**Locating the uniaxial strain along x at which Al2O3 (corundum) reaches the wanted volume per atom**

Task for Al2O3 (corundum): tune the uniaxial strain along x until the volume per atom hits 8.47 Å³, within 0.01 Å³. All runs use PBEsol in the unnamed plane-wave code. The setup allows runs at -2.25, -1.5, -0.75 and 0 % and at no other settings.

First run at -0.75 %: 8.50 Å³.

The value so far is too high. Since stretching a crystal usually gives it more volume, the next run moves to -2.25 %, which gives 8.37 Å³.

The target lies between the results at -2.25 % and -0.75 %, so we run next at -1.5 %, between them. It gives 8.43 Å³.

Neither -1.5 % nor -0.75 % gives a result within the tolerance of the target value, although 8.47 Å³ lies between them and the two settings are neighbours. -0.75 % is closer, at 8.50 Å³. Drawing a straight line between the two results, the target falls at about -1.07 %.